Calculations with PBEsol in VASP 6.6.1 were used to establish at which strain along [010] under uniaxial stress the effective hole mass of HfTi3O8 (C2/m) comes to 3.3 mₑ, with a tolerance of 0.2 mₑ. No settings other than -3, -1.5, 0, +1.5 and +3 % are accessible in the calculations.

The first run, at 0 %, gave 2.6 mₑ.

Being below the target, this value calls for a second run to show which way to go. At -1.5 %, 3.4 mₑ was obtained. With this result inside the tolerance, the search was concluded after two runs.